For BN (wurtzite), the strain along [1-100] under uniaxial stress is varied until the calculated density equals 3.521 g/cm³ within 0.006 g/cm³. All runs use GFN1-xTB in tblite. Calculations are available only at the settings -2.4, -1.2, 0, +1.2 and +2.4 %.

Starting at 0 %, the calculation produces 3.488 g/cm³.
The value so far is too low. Since stretching a crystal usually lowers its density, the next run used −1.2 %, which gave 3.520 g/cm³.
That result is within the tolerance, and the search is complete after two runs.